## Finding the pressure that gives Y3ZnTlP4 (P-43m) a chosen volume per atom

The aim is to find the pressure at which Y3ZnTlP4 (P-43m) has a volume per atom of 31.15 Å³, within 0.10 Å³. Method: BLYP in VASP 6.6.1. Runs are possible only at the following settings: 0, 1, 2 and 3 GPa.

A run at 0 GPa yields 31.90 Å³. The current value is too high. It is known that pressure lowers the volume per atom. This points to 2 GPa, and the run there gives 30.38 Å³. A linear estimate from the last two runs puts the target near 1.0 GPa. The closest setting, 1 GPa, gives 31.10 Å³. This meets the target of 31.15 Å³ within the tolerance, and the search ends after three runs.

The table below lists all runs in the order they were made.

| pressure (GPa) | volume per atom (Å³) |
|---|---|
| 0 | 31.90 |
| 2 | 30.38 |
| 1 | 31.10 |